The question is at which biaxial strain in the (11-20) plane the mean nearest-neighbour distance of PtSb (NiAs type) reaches 2.7202 Å, within 0.0040 Å. Calculations with PET-OMAD-S in UPET answer it. The available runs are limited to -2, -1, 0, +1 and +2 %.

The search starts at 0 %. This gives 2.7525 Å.

The result so far is too high. Since stretching a crystal usually moves its atoms apart, the next setting is −2 %. It gives 2.7124 Å.

The target lies between the results at −2 % and 0 %. So the next run is at −1 %, between the two. It gives 2.7322 Å.

The best available setting is −2 %, with 2.7124 Å. It is not within the tolerance of the target, 2.7202 Å. The target falls between the results of the neighbouring settings −2 % and −1 %. Interpolating linearly between them gives about −1.6 %.